The density of Ba3ZrTi2O9 (Pmm2) is to be brought to 6.199 g/cm³, within 0.010 g/cm³. The required pressure is found by runs with PBEsol, done in Quantum ESPRESSO 7.5. The runs are limited to 0, 1.5, 3 and 6 GPa.

First, 6 GPa is tried. It gives 6.339 g/cm³. The present value is too high. The side to search is set by a known relation: pressure raises the density. Accordingly 1.5 GPa is used. It yields 6.165 g/cm³. The last two runs are joined by a straight line. It meets the target at about 2.4 GPa. At 3 GPa, the nearest setting, 6.226 g/cm³ is found. The target of 6.199 g/cm³ is bracketed by 1.5 GPa and 3 GPa. These settings are neighbours, so nothing lies between them. Neither result is within the tolerance. 3 GPa gives the closest value, 6.226 g/cm³. The estimate from a straight line between the two is about 2.3 GPa.